This search varies the biaxial strain in its plane for ZrBrN (single layer) until its film height comes within 0.01 Å of 6.40 Å. Each run uses PBEsol in VASP. Runs are possible only at -2, -1, 0, +1 and +2 %.

Starting at 0 %, the calculation returns 6.51 Å.

The value lies above the target, and a single point gives no direction. We therefore try +2 % and get 6.40 Å.

This lies within the tolerance, so the search ends after two runs.